PBEsol calculations in VASP are used to find at which biaxial strain in the (10-10) plane the density of SiSn7 (P3m1) equals 5.461 g/cm³, within 0.008 g/cm³. The accessible settings are limited to -0.75, 0, +0.75 and +1.5 %, and no intermediate values can be run.

At 0 %, the first run gives 5.410 g/cm³. Physically, stretching a crystal usually lowers its density. The value so far being too low, the next run uses -0.75 % and produces 5.463 g/cm³. That result lies within the tolerance, so the search stops here after two runs.